The biaxial strain in the (001) plane at which the volume per atom of Ba2CaWS6 (I4/m) reaches 24.2 Å³ within 0.1 Å³ is sought. It is determined by PET-MAD-S 1.6 calculations with UPET. Calculations can be carried out only at -3, -2, -1 and 0 %.

A first run is made at 0 %, giving 25.2 Å³.

It is known that stretching a crystal usually gives it more volume. With the current value too high, -2 % was therefore chosen next, and 24.5 Å³ was obtained.

From a straight line through the last two results, the target is expected at about -2.9 %. The run at -3 %, the nearest possible, gives 24.2 Å³.

This is within the tolerance, and the search ends.

The table below gives every run described above, in the sequence in which the runs were carried out.

| strain (%) | volume per atom (Å³) |
|---|---|
| 0 | 25.2 |
| -2 | 24.5 |
| -3 | 24.2 |